We are looking for a Drude plasma energy of 4.4 eV, within 0.1 eV, among 8 crystals that contain sulfur. The Drude plasma energy is calculated for one crystal at a time, with PBE in VASP 6.6.1.

Here is the Fermi velocity of each candidate, taken from earlier calculations.

| candidate | structure | mean Fermi velocity (×10⁵ m/s) |
|---|---|---|
| TiS | P4/nmm | 2.5 |
| LuS | rock salt | 9.1 |
| MnS | rock salt | 5.5 |
| LaS | rock salt | 6.8 |
| ScS | rock salt | 7.1 |
| NaTiS2 | R-3m | 2.5 |
| LiTiS2 | R-3m | 3.2 |
| YS | rock salt | 8.6 |

This trend holds for crystals that contain sulfur in earlier results: a higher Fermi velocity mostly comes with a higher Drude plasma energy. It helps us decide which candidate to try.

We start with LaS, which gives 5.7 eV.

That's above the target. Next is MnS, whose Fermi velocity is lower at 5.5 ×10⁵ m/s, and it gives 5.2 eV.

Drawing a straight line through the last two points, we expect the target near a Fermi velocity of 3.4 ×10⁵ m/s. The closest candidate left is LiTiS2, at 3.2 ×10⁵ m/s. Its result is 3.5 eV.

The search ends without finding a suitable crystal. By our rule and the values computed so far, the Fermi velocity should lie between 3.2 ×10⁵ m/s and 5.5 ×10⁵ m/s, yet none of the remaining candidates falls there. The closest result was for MnS, which gave 5.2 eV.